For ZrSiC2 (R3m), which biaxial strain in the (0001) plane gives a minimum direct gap of 1.061 eV? A result within 0.010 eV counts. We find out with PBE in GPAW 26.7.0. Pick from 0, +1.5, +3 and +4.5 %. Those are the only settings we can run.

The first try is at 0 %, and it gives 1.031 eV.

Since the first setting was at the end of the list and gave a value that is too low, the remaining settings all lie on one side. We take +1.5 %. The result is 1.102 eV.

So no setting hits the target. The target, 1.061 eV, falls between the results for 0 % and +1.5 %, two neighbouring settings, but both miss by more than the tolerance. The best we have is 0 %, which gives 1.031 eV. A straight line between the two results would reach the target near +0.6 %.